**Search of crystals that contain sodium by Debye temperature**

Task: among 11 crystals that contain sodium, find one with a Debye temperature of 356.89 K, within 8.00 K. Each candidate is calculated in turn with PBEsol in SIESTA.

The mean nearest-neighbour distance of every candidate is known from earlier calculations. Here they are.

| candidate | structure | mean nearest-neighbour distance (Å) |
|---|---|---|
| Na2SnO3 | Cmcm | 2.090 |
| Na3As | P6_3/mmc | 2.944 |
| Na3BiSe4 | I-43m | 2.824 |
| NaLi3H4 | Pmmm | 2.048 |
| NaMg2AlTe4 | I-42m | 2.724 |
| NaCu3S2 | C2/m | 2.366 |
| Na3P | P6_3/mmc | 2.877 |
| Na2BrCl | P4/mmm | 2.894 |
| Na2PdAs2 | Cmcm | 2.732 |
| NaPb3 | Cu3Au type | 3.443 |
| NaIn3 | Cu3Au type | 3.286 |

For crystals that contain sodium, those with a larger mean nearest-neighbour distance mostly have a lower Debye temperature. This guides the choice. We begin with NaPb3 and get 122.58 K. The result is below the target. We pick a crystal with a smaller mean nearest-neighbour distance. This is Na3As, at 2.944 Å. It gives 285.35 K. From the last two results, a straight line points to a mean nearest-neighbour distance near 2.725 Å. NaMg2AlTe4 is nearest among the rest, at 2.724 Å. It gives 155.63 K. The rule of thumb did not hold for NaMg2AlTe4. Its result moved away from the target. The mean nearest-neighbour distance is not all that counts. The search goes on. A crystal with a smaller mean nearest-neighbour distance is required because the result lies below the target. NaCu3S2, with a mean nearest-neighbour distance of 2.366 Å, is calculated next and gives 282.40 K. The last two results give a straight line. The target lies at a mean nearest-neighbour distance of about 2.156 Å. Of the candidates left, Na2SnO3 is closest (2.090 Å). It gives 352.19 K. This crystal matches the target. The search ends.